**Matching a required mean nearest-neighbour distance within a set of crystals that contain oxygen**

Which of 14 crystals that contain oxygen has a mean nearest-neighbour distance of 1.977 Å, within 0.020 Å? The mean nearest-neighbour distance is calculated with SevenNet-l3i5+D3(BJ) in SevenNet, one candidate at a time. The mean atomic mass of each candidate is already known:

| candidate | structure | mean atomic mass (u) |
|---|---|---|
| HfO2 | fluorite | 70 |
| KScZr2O6 | Amm2 | 36 |
| ZnSiO3 | Cm | 28 |
| TaAgO3 | R-3c | 67 |
| SiGeSn2O8 | Cmmm | 39 |
| ScGaIn2O6 | P-3m1 | 44 |
| ZnCO3 | R-3c | 25 |
| P2O3 | Fd-3m | 22 |
| NbInO4 | P2/c | 45 |
| Zr2HfTiO8 | Pm | 45 |
| SrSnBi2O6 | R32 | 72 |
| BaGaBH2O3 | P6_3/m | 33 |
| MgHf2ZnO6 | Pmc2_1 | 54 |
| HfZn2PbO6 | R3 | 61 |

Guide for the search: among crystals that contain oxygen, the mean atomic mass and the mean nearest-neighbour distance have mostly risen together in earlier results, a higher mean atomic mass going with a larger mean nearest-neighbour distance.

Run 1: ZnCO3, with a mean nearest-neighbour distance of 1.463 Å. Too low, so next a crystal with a higher mean atomic mass: TaAgO3 (mean atomic mass 67 u), which gives 2.086 Å. Linear estimate from the last two results: target near a mean atomic mass of 60 u. Closest remaining candidate is HfZn2PbO6 (61 u). Result: 2.035 Å. A straight line through the last two results puts the target at a mean atomic mass of about 54 u. Nearest of those left is MgHf2ZnO6, at 54 u, and it gives 2.034 Å. That is above the target. Moved to a lower mean atomic mass with NbInO4, at 45 u. Result: 1.975 Å. This crystal meets the target of 1.977 Å. Search ended after five runs.